### Adjustment of biaxial strain in the (110) plane toward a set volume per atom for BaSr2Nb3O9 (P4/mmm)

The aim was to find the biaxial strain in the (110) plane at which the volume per atom of BaSr2Nb3O9 (P4/mmm) reached 13.41 Å³, within 0.02 Å³. Calculations with PBEsol in Quantum ESPRESSO were used. Runs were possible only at 0, +0.8, +1.6 and +2.4 %.

At 0 %, the first run gave 13.18 Å³. The value so far was too low. Since stretching a crystal usually gives it more volume, the next run used +0.8 %, which gave 13.29 Å³. A straight line through the two latest runs gave about +1.67 % for the target, so the next run was at +1.6 %, the closest available. It gave 13.42 Å³. As this lay within the tolerance, the search stopped here, having used three runs.